**Band gap of Ga2In2SeS3 (single layer) as a function of share of Ga replaced by Al**

This section finds, by TPSS calculations in VASP, the share of Ga replaced by Al at which the band gap of Ga2In2SeS3 (single layer) comes within 0.010 eV of 2.305 eV. All structures had been relaxed with r2SCAN before these calculations. Calculations are available only at 0, 25, 50, 75 and 100 %.

At 0 %, the calculation yields 2.018 eV. Run 1 was placed at a boundary setting and returned a value below the target. All remaining candidates lie on one side of it. The next run, at 25 %, returned 2.102 eV. A straight line through the last two results puts the target near 85 %. At 75 %, the nearest setting available, the value is 2.227 eV. Right direction, insufficient step. Continuing to 100 % gives 2.305 eV. This is within the tolerance of the target, and the search ends.